### Required pressure for a given longitudinal speed of sound of ZrN (rock salt)

The question is at which pressure the longitudinal speed of sound of ZrN (rock salt) reaches 7.5 km/s, within 0.1 km/s. I answer it with PET-OMAD-S calculations in UPET 0.3.1. Only the following settings can be run: 0, 2.5, 5 and 10 GPa.

The first run, at 5 GPa, gives 7.8 km/s. The value is above the target. With only one point I cannot tell which way to move, so I ran a second calculation at 10 GPa, which gives 7.9 km/s. Moving that way took the result further from the target. At 2.5 GPa, on the other side, I get 7.7 km/s. Closer, but still short of the target. Going further, to 0 GPa, gives 7.5 km/s. This value is acceptable, and I stopped the search.